### Matching the lattice parameter c of Cr2B (I4/mcm) to a target value through the share of B replaced by C

For Cr2B (I4/mcm), the share of B replaced by C giving a lattice parameter c of 4.47 Å (within 0.01 Å) is determined by a series of PBEsol runs in VASP. Calculations are available for 0, 25, 50, 75 and 100 % only.

At 25 %, the first run yields 4.24 Å. As the result is too low and its dependence on the setting is not yet known, 75 % is tried as a second point. It yields 4.36 Å. The change was in the right direction but too small. A run further on, at 100 %, gives 4.47 Å. This is within the tolerance, and the search is ended.